For TiW6 (Fmmm) I look for the biaxial strain in the (001) plane that brings the volume per atom to 16.10 Å³, give or take 0.03 Å³, using PBEsol in VASP. My calculations are restricted to -1.2, 0, +1.2 and +2.4 %, so the answer has to come from those runs.

First run at 0 %: 15.69 Å³.

Stretching a crystal usually gives it more volume. With the current value too low, that points me to +2.4 %, and the run there gives 16.12 Å³.

Close enough to 16.10 Å³. I stop the search after two runs.